## Selecting from crystals of space group Pmmm by Fermi velocity

We searched 10 crystals of space group Pmmm for a Fermi velocity of 3.4 ×10⁵ m/s within 0.1 ×10⁵ m/s, calculating one candidate at a time with PBE in SIESTA. Earlier calculations give the volume per atom of each candidate:

```json
[
  {"candidate": "FeNi2Pt", "volume per atom (Å³)": 12.470},
  {"candidate": "CoNiPdPt", "volume per atom (Å³)": 13.398},
  {"candidate": "NiPdPtRu", "volume per atom (Å³)": 13.956},
  {"candidate": "InNiAu2", "volume per atom (Å³)": 16.872},
  {"candidate": "CoNiCuPt", "volume per atom (Å³)": 12.558},
  {"candidate": "ZrTiSi2", "volume per atom (Å³)": 16.514},
  {"candidate": "NiPtRhRu", "volume per atom (Å³)": 13.722},
  {"candidate": "CoNiIrMo", "volume per atom (Å³)": 12.793},
  {"candidate": "TiPtSi2", "volume per atom (Å³)": 14.496},
  {"candidate": "Fe2NiPt", "volume per atom (Å³)": 12.820}
]
```

For crystals of space group Pmmm, earlier results mostly pair a larger volume per atom with a higher Fermi velocity, and this guides the search.

1. For CoNiPdPt, the first candidate, the result is 2.6 ×10⁵ m/s.
2. Below the target, hence NiPdPtRu next, whose volume per atom of 13.956 Å³ is larger. Result: 2.8 ×10⁵ m/s.
3. Since the value is too low, we pick TiPtSi2 with its larger volume per atom (14.496 Å³) and obtain 4.5 ×10⁵ m/s.

The search ends without a match. The results so far and the search rule put the wanted volume per atom between 13.956 Å³ and 14.496 Å³, and no untried candidate falls in that range. The closest result was that of NiPdPtRu, at 2.8 ×10⁵ m/s.